At what share of P replaced by As does MgP4 (P2_1/c) have a refractive index at 193 nm of 1.69, within 0.03? This is determined by calculation, using r2SCAN+rVV10 in VASP. The geometries used here are those obtained from an earlier relaxation with HSE06. Calculations can only be run at the following settings: 0, 12.5, 50, 75 and 100 %.

The first run, at 100 %, gives 1.53. Starting from an extreme setting produced a value that is too low, so every remaining candidate lies on the opposite side. Running 75 % next yields 1.69. This meets the target of 1.69 within tolerance. The search is complete after two runs.